## Finding the biaxial strain in the (001) plane that gives ZrO2 (P4_2/nmc) a target band gap

At which biaxial strain in the (001) plane does the band gap of ZrO2 (P4_2/nmc) come to 3.5 eV, within 0.1 eV? This is determined here with PBEsol calculations carried out in Quantum ESPRESSO. For this question, the available settings are 0, +1.2, +2.4 and +3.6 %. Runs at any setting in between cannot be made.

The search begins at 0 %, where the result is 4.0 eV.
With the first run at an extreme setting and its value too high, all remaining choices lay on one side. Of these, +1.2 % was taken next. Its result was 3.8 eV.
Since the target has not yet been reached but the direction is correct, the next calculation goes further, to +2.4 %, and gives 3.5 eV.
With this result the target of 3.5 eV is met within the tolerance, and the search ends.

The following table gathers the runs described above and gives them in the order in which they were done.

```
strain (%)  band gap (eV)
0                     4.0
1.2                   3.8
2.4                   3.5
```